To find a band gap of 2.92 eV, within 0.05 eV, among 12 crystals that contain indium, I ran HSE06@PBE calculations in GPAW for one candidate after another. These values refer to structures relaxed beforehand with rev-vdW-DF2.

Each candidate's mean atomic mass, which was available beforehand, is given below.

| candidate | structure | mean atomic mass (u) |
|---|---|---|
| In2IBr | Amm2 | 109.1 |
| In2ICl | Amm2 | 98.0 |
| GaInSe2 | P3m1 | 85.6 |
| In2B3N5 | Fmm2 | 33.2 |
| In2Ge2O5 | P-3m1 | 50.5 |
| InPO3 | R3m | 38.8 |
| Ga3In2BN6 | P-6 | 44.5 |
| GaInS2 | I4/mcm | 62.2 |
| InBN2 | Amm2 | 38.4 |
| In2BrCl | Amm2 | 86.2 |
| GaInTeSe | Cm | 97.8 |
| InGe2BiS5 | P3m1 | 69.9 |

Among crystals that contain indium, a higher mean atomic mass has generally gone together with a smaller band gap in earlier results. The selection here is guided accordingly. Starting with InBN2, the result is 1.61 eV. Since the result is below the target, I chose a crystal with a lower mean atomic mass, namely In2B3N5 (33.2 u), which gave 2.95 eV. This is the crystal in question, and the search ends after two runs.